The aim of this numerical experiment is to find, among 11 crystals of space group Pmmm, one whose density is 5.63 g/cm³ within 0.20 g/cm³. The density is calculated with MACE-MPA-0 in MACE 0.3.16, one candidate at a time. The table below gives the known mean atomic mass of all candidates.

| candidate | mean atomic mass (u) |
|---|---|
| Ir2RuWO8 | 66.4 |
| HfTi2NbSi4 | 59.9 |
| FeCoNi2 | 58.0 |
| TiNb3O8 | 37.9 |
| YAl2InN4 | 39.2 |
| ZrSiO4 | 30.6 |
| MnFeNiPd | 69.0 |
| Zr2SiGeSe8 | 76.2 |
| CoNiW2 | 121.3 |
| TaNb3C4 | 63.5 |
| BaSrHfNbO6 | 59.2 |

Among crystals of space group Pmmm, a higher mean atomic mass has in earlier results mostly gone together with a higher density. The search uses this to decide which candidate to try. The calculation for HfTi2NbSi4, the first candidate, yields 6.34 g/cm³. To bring the value down toward the target, a crystal with a lower mean atomic mass is chosen next: FeCoNi2, at 58.0 u, which gives 8.60 g/cm³. Against the expectation, the value for FeCoNi2 lies further from the target, which shows that the mean atomic mass does not determine the outcome by itself. We proceed with the search. Because the last result is too high, we move to ZrSiO4, whose mean atomic mass of 30.6 u is lower. The calculation yields 4.68 g/cm³. From the last two results on a straight line, the target lies at about 37.2 u in mean atomic mass. The run on TiNb3O8 (37.9 u) gives 5.28 g/cm³. The straight line through the last two results hits the target near 42.2 u in mean atomic mass. Of the crystals left, YAl2InN4 is nearest, with 39.2 u. It comes out at 5.62 g/cm³. The crystal therefore matches the target within the tolerance and is the one the search was looking for.